### Crystals that contain titanium screened for a target density of states near the Fermi level

This memo describes a search among 11 crystals that contain titanium for a crystal whose density of states near the Fermi level is 0.48 states/eV per atom, within 0.02 states/eV per atom. Each candidate is calculated in turn with PBE in Quantum ESPRESSO 7.5. Earlier calculations give the volume per atom of each candidate, as listed below.

| candidate | volume per atom (Å³) |
|---|---|
| TiAl2Ag (I-4m2) | 16.55 |
| TiTa2W3 (P2/m) | 16.74 |
| Ti2HF (P-4m2) | 11.50 |
| Sr2TiNbO6 (P4/mmm) | 12.85 |
| HfTi3MoN5 (R3m) | 10.13 |
| TiAl2 (Cmcm) | 16.22 |
| TiRuPb2O6 (I4/m) | 12.49 |
| TiCu2Mo (Pmn2_1) | 14.03 |
| TiAlP2 (P-4m2) | 21.54 |
| TiIn (P4/mmm) | 19.24 |
| Zr2Ti3N5 (C2/m) | 10.66 |

In earlier results for crystals that contain titanium, the volume per atom and the density of states near the Fermi level mostly rise together, so that a larger volume per atom tends to mean a higher density of states near the Fermi level. The candidates are picked with this in mind.

We start with TiAlP2, which gives 0.77 states/eV per atom.

The result is above the target. We therefore move to a crystal with a smaller volume per atom, namely TiTa2W3 (16.74 Å³), which gives 0.99 states/eV per atom.

With TiTa2W3, the value moved away from the target despite the rule of thumb, so the volume per atom is not the whole story. The search carries on from here. Since the value is too high, the next choice is HfTi3MoN5, with a smaller volume per atom of 10.13 Å³. The result is 0.47 states/eV per atom.

The result lies within the tolerance, which makes this the crystal the search set out to find.